Using PBEsol in VASP 6.6.1, the share of Zn replaced by Pt was adjusted from run to run to bring the density of LaZn5 (P6/mmm) to 15.513 g/cm³, within 0.500 g/cm³. The available settings are limited to 0, 40, 60, 80 and 100 %.

Starting at 100 %, the value obtained is 16.891 g/cm³.

The first run used a setting at one end of the available range, and its value was too high. Only settings on one side therefore remain, and the next is 80 %, which gives 15.226 g/cm³.

The setting 80 % gives 15.226 g/cm³, which is close enough to 15.513 g/cm³. This concludes the search, after two runs.

Between the runs, an interpolated estimate for exactly 15.513 g/cm³ is 83.4 %.